The aim is to find, among 9 crystals that contain boron, one with an effective electron mass of 1.07 mₑ to within 0.03 mₑ. Candidates are calculated one after another using r2SCAN in VASP 6.6.1.

For each candidate, the minimum direct gap is known from earlier calculations and is given here.

| candidate | structure | minimum direct gap (eV) |
|---|---|---|
| InB4Sb4P | I-4 | 1.37 |
| AlB3N4 | P-4m2 | 4.03 |
| ScBO3 | R-3c | 4.81 |
| Sc5B2N7 | R3m | 2.34 |
| B6P | R-3m | 2.75 |
| Ga2BAsP2 | I-4m2 | 0.73 |
| GaBN2 | P-4m2 | 3.94 |
| Ga5BN6 | R3 | 2.77 |
| InBO3 | R-3c | 4.02 |

Guided by earlier results for crystals that contain boron, in which a larger minimum direct gap mostly came with a larger effective electron mass, the search picks its candidates accordingly. The first candidate is GaBN2, with a calculated effective electron mass of 0.46 mₑ. This is too low, so a crystal with a larger minimum direct gap comes next: ScBO3, whose minimum direct gap is 4.81 eV. It gives 1.48 mₑ. Joining the last two results by a straight line gives a minimum direct gap of roughly 4.46 eV for the target. With a minimum direct gap of 4.03 eV, AlB3N4 is the closest of those left, and its result is 0.46 mₑ. The search ended without a match. Based on the results gathered and the rule that guided the search, the wanted crystal was expected to have a minimum direct gap between 4.03 eV and 4.81 eV, yet none of the untried candidates fell within that range. The closest result was that of ScBO3, at 1.48 mₑ.